The aim was to find the pressure that brings the density of ZnCu2PbSe4 (I-4) to 6.265 g/cm³, within 0.030 g/cm³. I calculated it with PET-OMat-S in UPET. I can only run the calculation at the following settings: 0, 2, 4 and 6 GPa.

At 0 GPa, the first run gives 6.036 g/cm³. The current value is too low. From physics, pressure raises the density. The next setting is therefore 2 GPa, and there the value is 6.250 g/cm³. The result meets the target of 6.265 g/cm³ within the tolerance, so the search ends after two runs.